Task: find the shear strain between [110] and [001] at which Sr2TiMnO6 (P4/mmm) has a mean nearest-neighbour distance of 2.0330 Å ± 0.0005 Å, using LDA in VASP 6.6.1. No setting other than 0, +1.5, +3 and +4.5 % can be run.

At 0 %, the first result is 2.0375 Å. Since the first run, at an extreme setting, came out too high, the search can only move in one direction. +3 % is next and yields 2.0320 Å.

The target lies between the results at 0 % and +3 %, so the next run is at +1.5 %: 2.0347 Å. Between the neighbouring settings +1.5 % and +3 % the result passes 2.0330 Å, yet both miss the tolerance. The nearer is +3 % at 2.0320 Å, and interpolating between them gives roughly +2.4 %.

Table of the runs described above, in the order made:

```
strain (%)	mean nearest-neighbour distance (Å)
0	2.0375
3	2.0320
1.5	2.0347
```